I search for the pressure at which the volume per atom of TiAlIrRu (P4mm) comes to 13.33 Å³, accepting a deviation of 0.02 Å³. Each run is an LDA calculation in Quantum ESPRESSO. Only the following settings can be computed: 0, 3, 6 and 9 GPa.

The first run, at 0 GPa, gives 13.50 Å³.

So far the value is too high. From physics, pressure lowers the volume per atom. I therefore continue with 6 GPa, and the result is 13.19 Å³.

I draw a straight line through the last two results. It meets the target near 3.3 GPa, so I run at 3 GPa, the closest setting, and get 13.34 Å³.

This is within the tolerance, so the search ends here after three runs.

The following table gathers the runs in sequence, from the first to the last.

| pressure (GPa) | volume per atom (Å³) |
|---|---|
| 0 | 13.50 |
| 6 | 13.19 |
| 3 | 13.34 |